At which thickness of a hydrogen-capped film with (111) faces does the ionisation energy of C (diamond) reach 3.82 eV, within 0.01 eV? We answer this with PBEsol calculations in VASP. Only 6.2, 8.2, 10.3 and 12.3 Å are available as settings for the runs.

Our first run uses 10.3 Å and returns 3.58 eV. The result falls short, and a single run does not tell us which way to move. A run at 6.2 Å gives 3.82 eV. That is close enough to the target of 3.82 eV, and the search ends.